## A search among crystals that contain strontium for a given volume per atom

Among 9 crystals that contain strontium, a crystal with a volume per atom of 29.916 Å³, within 0.300 Å³, is sought. Each candidate is calculated in turn with r2SCAN using the unnamed plane-wave code. For every candidate, the mean atomic mass is known in advance, as listed here.

| candidate | mean atomic mass (u) |
|---|---|
| Ba2SrHf3O9 (Cmmm) | 69.45 |
| SrPdGe3 (I4mm) | 82.39 |
| Ba4SrO5 (I4/m) | 71.69 |
| Sr2ZrPbO6 (I4/m) | 56.97 |
| Sr4Ti3O10 (I4/mmm) | 38.47 |
| SrW2O6 (C2/m) | 61.25 |
| NaSrIn2 (Heusler) | 85.06 |
| SrLaZr2O6 (I-42m) | 50.50 |
| BaSrHfSnO6 (F-43m) | 61.81 |

The choice of candidates follows a trend seen in earlier results for crystals that contain strontium, where a higher mean atomic mass mostly goes with a larger volume per atom.

The first candidate is BaSrHfSnO6, with a calculated volume per atom of 13.996 Å³.

Too low. Moving to a higher mean atomic mass, the next candidate is NaSrIn2 (85.06 u), with a result of 29.764 Å³.

This matches the target within the tolerance, so this crystal is the one sought.